Finding the biaxial strain in the (0001) plane at which TiMoN2 (P-3m1) reaches a target density

Which biaxial strain in the (0001) plane gives TiMoN2 (P-3m1) a density of 7.15 g/cm³, within 0.01 g/cm³? Runs with r2SCAN in VASP are carried out until this is settled. Each run must use one of the following settings: 0, +0.5, +1 and +1.5 %.

At 0 %, the calculation yields 7.26 g/cm³. The value obtained so far is too high. Since stretching a crystal usually lowers its density, the next run uses +0.5 %, which gives 7.20 g/cm³.

From the last two runs, a linear estimate gives about +0.92 %. The next run is made at +1 %, the setting closest to it, with the result 7.15 g/cm³. Since this is within the tolerance, the search is complete.